## Finding the strain along [100] under uniaxial stress that gives KMoS2 (P-1) the wanted volume per atom

This entry searches for the strain along [100] under uniaxial stress at which the volume per atom of KMoS2 (P-1) is 19.88 Å³, allowing 0.02 Å³. PBE calculations in SIESTA 5.4.2 supply the values. For reference, the settings that can be run are -2, -1, 0, +1 and +2 %. Values in between cannot be computed directly.

The run at 0 % comes out at 20.00 Å³. So far the result is too high. It is known that stretching a crystal usually gives it more volume. That points to -2 % as the next setting, and it gives 19.78 Å³. Linearly, the last two runs point to about -1.1 %. The run at -1 %, as close as the settings allow, gives 19.89 Å³. This meets the target of 19.88 Å³ within the tolerance, which ends the search.